## A search among crystals of space group Cmm2 that contain tin for a chosen bulk modulus

Among 11 crystals of space group Cmm2 that contain tin, we look for a bulk modulus of 71.5 GPa, within 7.0 GPa. Calculations with PBEsol in VASP test the candidates one after another.

Below is the formation energy of each candidate, taken from earlier calculations.

| candidate | formation energy (eV/atom) |
|---|---|
| SiGeSn2O8 | -1.9677 |
| HfSiSn2O8 | -2.4172 |
| Si2GeSnO8 | -2.2191 |
| Si5GeSn2 | 0.1021 |
| HfSiGeSnO8 | -2.3944 |
| Zn3SnSe2S2 | -0.5301 |
| Zr2GeSnO8 | -2.5706 |
| HfGe2SnO8 | -2.1862 |
| Hf2GeSnO8 | -2.6465 |
| Si5Sn2C | 0.3373 |
| Si5Sn2Pb | 0.2259 |

Earlier results for crystals of space group Cmm2 that contain tin show a trend. Those with a higher formation energy mostly have a lower bulk modulus. This guides the choice.

The first candidate is Si5Sn2Pb. Its bulk modulus comes out at 63.6 GPa.

Too low. We move to a lower formation energy and pick Si5GeSn2 (0.1021 eV/atom). The result is 72.9 GPa.

Close enough. This is the crystal with a result near 71.5 GPa, and no more candidates are needed.